The aim is to find which of 12 point defects in crystals that contain carbon has a defect formation energy of -1.69 eV, within 0.30 eV. The defect formation energy is calculated for one candidate at a time with PBE in Quantum ESPRESSO. For each candidate, the maximum shift of a host atom was already available from earlier calculations:

```
candidate	crystal structure	defect	max. shift of a host atom (Å)
SrCaC2O6	Pmc2_1	Ca vacancy, cell of 39 atoms	0.43
HfC	I4/mmm	Hf vacancy, −0.8% biaxial strain in the (001) plane, cell of 31 atoms	0.10
Ti4AlInC2	P-6m2	Al-on-Ti antisite (site 1 of 2), cell of 32 atoms	0.03
ScAlCS	Pmm2	Al-on-Sc antisite, cell of 32 atoms	0.13
Ti4ZnSiC2	P-6m2	Ti vacancy (site 1 of 2), cell of 31 atoms	0.13
Zr2CN	P-3m1	Zr vacancy (next to 3 C and 3 N), cell of 35 atoms	0.17
In2CO	P3m1	In vacancy (next to 3 C and 1 O), cell of 35 atoms	0.22
Ti2CN	R-3m	N-on-C antisite, cell of 28 atoms	0.01
NbMoCN	P3m1	N vacancy, cell of 35 atoms	0.11
V3CN2	P-3m1	C vacancy, cell of 23 atoms	0.11
Zr3CN2	P-3m1	N-on-C antisite, cell of 24 atoms	0.02
Si3Pb2C5	C2	C vacancy (site 2 of 3), cell of 29 atoms	0.28
```

Among point defects in crystals that contain carbon, a larger maximum shift of a host atom has mostly come with a higher defect formation energy in earlier results. The search used this to decide which candidate to try. Starting with the Ca vacancy in SrCaC2O6, the calculated defect formation energy is 8.83 eV. Too high, so a crystal with a smaller maximum shift of a host atom is tried: the Al-on-Ti antisite in Ti4AlInC2, at 0.03 Å, which gives 1.86 eV. This is too high, so a crystal with a smaller maximum shift of a host atom is next: the N-on-C antisite in Ti2CN, whose maximum shift of a host atom is 0.01 Å. It gives -1.68 eV. The result matches the target of -1.69 eV within the tolerance, so this crystal is the one sought.